# Search among crystals of three elements for a wanted maximum zone-centre phonon frequency without LO shift

This search went through 10 crystals of three elements to find one with a maximum zone-centre phonon frequency without LO shift of 265.63 cm⁻¹, within 20.00 cm⁻¹, with the maximum zone-centre phonon frequency without LO shift obtained for each candidate in turn from MACE-MPA-0 calculations in MACE. Before the search began, we collected the mean nearest-neighbour distance of each candidate from earlier calculations, as shown in the table.

```
candidate     structure  mean nearest-neighbour distance (Å)
GaCoCu2         Heusler                                 2.52
HfSnS4               Cm                                 2.48
Cu4SnAs10           R3m                                 2.43
Co6WMo            P-6m2                                 2.49
Zr2NbAl9           C2/m                                 2.72
HfSi3C4           P-4m2                                 1.94
Ti2VC2         P6_3/mmc                                 2.08
AlNi2Mo         Heusler                                 2.56
CrWB8              C2/m                                 1.84
LiPtSi     half-Heusler                                 2.48
```

Earlier results for crystals of three elements showed that those with a larger mean nearest-neighbour distance mostly had a lower maximum zone-centre phonon frequency without LO shift, and this guided the choice of candidates.

First, Ti2VC2 was calculated, giving a maximum zone-centre phonon frequency without LO shift of 589.85 cm⁻¹.

Because the last result was too high, Co6WMo, with a larger mean nearest-neighbour distance of 2.49 Å, was calculated next and gave 250.82 cm⁻¹.

With this result close enough to 265.63 cm⁻¹, the search among the crystals was complete.